To find the biaxial strain in its plane at which Ga4TeSeS2 (single layer) has a mean nearest-neighbour distance of 2.4597 Å (within 0.0020 Å), I ran r2SCAN+D3(BJ) calculations in VASP 6.6.1. Calculations can only be done at 0, +1, +2 and +4 %.

A first calculation at 0 % returns 2.4233 Å. So far the value is too low. The next setting follows from the fact that stretching a crystal usually moves its atoms apart, which points to +2 %. Its result is 2.4420 Å. Drawing a straight line through the last two results gives roughly +3.9 %. The next run is at +4 %, the nearest available setting, and gives 2.4611 Å. The value is acceptably close to 2.4597 Å, so no further runs are needed.